**Searching films with (0001) faces for a given ionisation energy**

The aim is a crystal with an ionisation energy of 4.9 eV, within 0.1 eV, chosen from 8 films with (0001) faces. Candidates are calculated one by one with PBE in GPAW 26.7.0.

Earlier calculations give me the band gap for each candidate, as follows.

```
candidate       crystal structure                    film  band gap (eV)
AlP(0001)                    R-3m                   6.6 Å           2.16
Si2SeO3(0001)                   –  7 Å, Se at the surface           2.35
Sn(0001)                 P6_3/mmc         3.9 Å, H-capped           0.56
InMo3Te3(0001)             P6_3/m                   9.2 Å           0.17
Li3Bi(0001)              P6_3/mmc                   8.5 Å           0.97
Ge(0001)                 P6_3/mmc        13.4 Å, H-capped           0.00
YIn3O6(0001)                    –  10 Å, Y at the surface           1.77
In2Rh4S9(0001)                  –  8 Å, In at the surface           1.02
```

I rely on a pattern seen earlier for films with (0001) faces: those with a larger band gap mostly show a higher ionisation energy.

Starting with Si2SeO3(0001), I get 6.4 eV.

Too high, then. I move to In2Rh4S9(0001), whose band gap is smaller at 1.02 eV, and get 5.4 eV.

A straight line through the last two results puts the target at a band gap of about 0.35 eV. Of the crystals left, InMo3Te3(0001) comes nearest, at 0.17 eV, and it gives 4.5 eV.

A linear estimate from the last two runs gives a band gap of about 0.55 eV. The closest candidate still available is Sn(0001), at 0.56 eV, and it comes out at 4.8 eV.

That meets the target 4.9 eV within the tolerance, so the search ends with this crystal.